We look for a crystal among 13 crystals that contain germanium whose volume per atom is 23.422 Å³, to within 0.700 Å³. Each candidate is calculated in turn with LDA, using SIESTA. The mean atomic mass of each candidate is already known and is listed in the following table.

```
candidate    structure  mean atomic mass (u)
Ge4SnTe4Se          Cm                 99.86
SiGe6Sn           P3m1                 72.82
Li2CdGeO4       Pmn2_1                 32.86
Si3Ge3N8          Imm2                 29.59
CoNiSiGe        Pmc2_1                 54.59
Al2CuGeSe5        P3m1                 65.00
SiGe3Sn4          P3m1                 90.10
Ge2BiSb3Se8        R3m                 96.52
Al2Ge2S5         P-3m1                 39.95
GePb8C7           P3m1                113.39
CdCu2GeTe4       I-42m                102.82
SiGe3Sn3C         P3m1                 76.76
Si4Ge3            C2/m                 47.18
```

Since earlier results for crystals that contain germanium show that a higher mean atomic mass mostly goes with a larger volume per atom, the mean atomic mass serves as a guide in this search.

For Li2CdGeO4, the first crystal calculated, the result is 11.264 Å³.

Since the value is too low, the next candidate is SiGe3Sn4, with a higher mean atomic mass of 90.10 u. Its result is 27.809 Å³.

Following a straight line through the last two results, the target should lie near a mean atomic mass of 74.92 u. The closest remaining candidate, SiGe3Sn3C at 76.76 u, gives 23.526 Å³.

The search is complete after three runs, with this crystal as the result.